The task is to find, among 10 crystals that contain hafnium, one whose shear modulus is 72.97 GPa within 2.00 GPa. The shear modulus comes from SevenNet-0 calculations in SevenNet 0.13.0, run for one candidate at a time.

The table lists the volume per atom for each candidate, as obtained in earlier calculations.

| candidate | structure | volume per atom (Å³) |
|---|---|---|
| HfTaC2 | P-3m1 | 12.3 |
| ZrHfSi4 | C2/m | 16.6 |
| Mg4HfTiO8 | P222_1 | 11.5 |
| Hf2PC | P-3m1 | 15.3 |
| HfGe5N8 | F-43m | 10.9 |
| HfSiSn2O8 | Immm | 11.5 |
| HfTiTaNbN4 | P2/m | 10.8 |
| HfNbRu2Mo4 | P4/mmm | 16.2 |
| Hf4Ni4Si3Pb | P-43m | 17.2 |
| ZrHf2SnO8 | Pmmm | 12.8 |

Earlier results for crystals that contain hafnium show that those with a larger volume per atom mostly have a lower shear modulus. That guides the choice of the next candidate.

Starting with ZrHfSi4, the calculated shear modulus is 60.16 GPa. Since the value falls short, a candidate with a smaller volume per atom comes next. That is Hf2PC (15.3 Å³), which gives 73.54 GPa. With this result inside the tolerance, the search is complete after two runs.